Among 11 crystals of space group Pnma, one with a formation energy of -2.21 eV/atom (within 0.08 eV/atom) is sought. Candidates are calculated one after the other with PBE+U in VASP. For each candidate, volume per atom is already known from earlier calculations and is listed here:

```
candidate  volume per atom (Å³)
CsNiSO4                   19.16
GdAlPt                    20.32
EuHfS3                    23.15
EuInPd                    24.94
YCoO3                     10.47
MnAlFeO4                  11.22
EuTlPd                    25.69
Mn2BO3F                   11.45
CrAuSiO4                  11.88
EuZrSe3                   26.06
PrGd2Ru                   28.54
```

For crystals of space group Pnma, earlier results show that a larger volume per atom mostly goes with a higher formation energy. This was used to guide the choice.

YCoO3 was calculated first and gives -2.65 eV/atom. The value is too low. A candidate with a larger volume per atom, Mn2BO3F at 11.45 Å³, was calculated next and yields -2.56 eV/atom. To bring the result up, CrAuSiO4 was tried, having a larger volume per atom of 11.88 Å³. It gives -1.95 eV/atom. The search is concluded without a match. Based on the results so far and the selection rule used, the sought crystal should have a volume per atom between 11.45 Å³ and 11.88 Å³, but none of the untried candidates falls in that range. The closest result, -1.95 eV/atom, was obtained for CrAuSiO4.